The question is which biaxial strain in the (001) plane gives NaNiO2 (C2/m) an in-plane stress of -5.0 GPa, within a tolerance of 0.5 GPa. Each step is a calculation with MACE-MPA-0, carried out in MACE. Because runs can only be performed at -1.5, -0.75, +0.75 and +1.5 %, the question comes down to choosing among these settings.

Starting at -0.75 %, the calculation returns -2.5 GPa. So far the result is too high. Physics offers a guide here: more stretching needs more tensile stress. Following that hint, the next run uses -1.5 % and yields -5.2 GPa.

That is within the tolerance, so the search ends there, after two runs. Interpolation suggests that precisely -5.0 GPa corresponds to a setting of about -1.444 %.